The task was to find the pressure at which the shortest interatomic distance of ZnAu (CsCl type) reached 2.775 Å, within 0.004 Å. This was determined with PBE calculations in the unnamed plane-wave code. Runs were possible only at -2, -1, 0, 0.3, 0.7, 1.5, 3, 5, 7.5 and 10 GPa.

The first run, at 0 GPa, gave 2.760 Å. Because pressure usually brings the atoms closer together, and because the value so far was too low, the search continued with −1 GPa. This run gave 2.768 Å. A straight-line estimate through the last two results gave roughly −1.88 GPa. Rounded to the nearest available setting, −2 GPa, this yielded 2.777 Å. This was within the tolerance, and the search ended after three runs.